This section searches for the biaxial strain in the (100) plane that gives Fe7Ni (Pmmm) a maximum atomic spin moment of 2.506 μB, within 0.006 μB, using PBEsol in GPAW 26.7.0. The workflow can run calculations only at -2, -1, 0, +1 and +2 %.

A first run at -1 % yields 2.520 μB.
This is above the target, and one run does not show which way to go, so a second run is made at 0 %. It gives 2.541 μB.
From a straight line through the last two points, the target should lie near -1.7 %. The nearest setting we can use is -2 %, and it gives 2.489 μB.
The target of 2.506 μB lies between the results for -2 % and -1 %, which are neighbouring settings, but neither result is within the tolerance. The closer of the two is -1 %, with 2.520 μB. A straight line between the two results reaches the target at about -1.5 %.